The task is to find, among 13 crystals that contain zinc, a crystal with a maximum zone-centre phonon frequency without LO shift of 614.3 cm⁻¹, to within 20.0 cm⁻¹, calculating one candidate at a time with MACE-MPA-0 in MACE. Earlier calculations provide the mean nearest-neighbour distance for all of the candidates, collected in this table:

```
candidate,mean nearest-neighbour distance (Å)
Zn2Al2GaInO8 (Pm),1.9457
Zn2Al5 (C2/m),2.8059
ZnPbSe2 (R-3m),2.8140
Li2Nb2ZnO7 (I4/mmm),2.0529
ZnCd4O5 (I4/mmm),2.2582
MgZn4O5 (I-4m2),2.0002
YZnPt (I4mm),2.8706
ZnAl2O4 (I4/mmm),1.7975
MgZn3Se4 (Pmm2),2.5048
LaZnNiSi (Cmmm),2.5603
ZnGa2SnO6 (P-6m2),2.0096
Zn2GeO3 (C2),1.9401
Zn5FeO6 (Cm),2.0062
```

Earlier results for crystals that contain zinc show that a larger mean nearest-neighbour distance mostly goes with a lower maximum zone-centre phonon frequency without LO shift, and we use that to pick the next candidate. The first candidate is MgZn4O5, with a maximum zone-centre phonon frequency without LO shift of 564.5 cm⁻¹. Since that is too low, Zn2GeO3, with a smaller mean nearest-neighbour distance of 1.9401 Å, is next. Result: 600.5 cm⁻¹. That settles it: this crystal is the one we were looking for.